### Screening crystals that contain sulfur by band gap

The question is which of 14 crystals that contain sulfur comes within 0.08 eV of a band gap of 2.13 eV. Calculations with PW91 in GPAW 26.7.0 check one candidate at a time. The geometries are those relaxed beforehand with r2SCAN.

The table gives the known mean atomic mass of each candidate.

| candidate | structure | mean atomic mass (u) |
|---|---|---|
| Ga2HgS4 | I-42m | 66.9 |
| MgZnCd4S6 | P3m1 | 61.0 |
| Ga2HgS4 | Aem2 | 66.9 |
| Ga2HgS4 | Ama2 | 66.9 |
| BaTeS2 | P-42_1m | 82.3 |
| Ta2S5 | Cmmm | 74.6 |
| KScPb2S6 | Amm2 | 69.1 |
| TlBiS2 | R-3m | 119.4 |
| Cd4TeSeS2 | Cm | 90.0 |
| Zn2BeSeS2 | P3m1 | 47.1 |
| Bi2Sb2Te4SeS | Cm | 128.3 |
| Nb2S5 | I4/mmm | 49.4 |
| ZrSi4Sn3S2O14 | Pm | 35.3 |
| Zr2Si2SO7 | Cm | 31.9 |

Among crystals that contain sulfur, earlier results show that a higher mean atomic mass mostly goes with a smaller band gap. This guides the choice.

The candidate Bi2Sb2Te4SeS goes first and gives 0.43 eV. Since the value is too low, we choose KScPb2S6, whose mean atomic mass is lower at 69.1 u. Its result is 0.72 eV. The result falls short of the target. We move to a lower mean atomic mass and pick Zr2Si2SO7 (31.9 u), which gives 2.83 eV. By a straight line through the last two results, the target lies near a mean atomic mass of 44.2 u. Closest among those left is Zn2BeSeS2 with 47.1 u, and it gives 2.08 eV. That is within the tolerance, so this crystal is the one sought. The search stops here.